## Finding the biaxial strain in the (001) plane at which LuNi2Si2 (I4/mmm) reaches a target volume per atom

At which biaxial strain in the (001) plane does the volume per atom of LuNi2Si2 (I4/mmm) reach 13.99 Å³, within 0.02 Å³? This question is answered by calculations with r2SCAN in VASP 6.6.1. Runs are available at -3, -2, -1 and 0 % and at no other settings.

At 0 %, the calculation yields 14.29 Å³.
The value obtained so far is too high. Since stretching a crystal usually gives it more volume, the next run uses -2 %, which gives 13.98 Å³.
With this value the target of 13.99 Å³ is met within the tolerance, and the search is finished.
By interpolation, the setting giving exactly 13.99 Å³ is about -1.94 %.